This section determines the share of Ge replaced by Si that gives ZnGeP2 (P-4m2) a density of 3.430 g/cm³, within 0.040 g/cm³, from PBEsol calculations in VASP 6.6.1. The available settings are limited to 0, 33.3, 66.7 and 100 %.

The search begins at 33.3 %, which gives 3.973 g/cm³. The result lies above the target, so we probe 100 % to see which way the value moves. This run gives 3.451 g/cm³. The search therefore ends after two runs, since the result falls within the tolerance.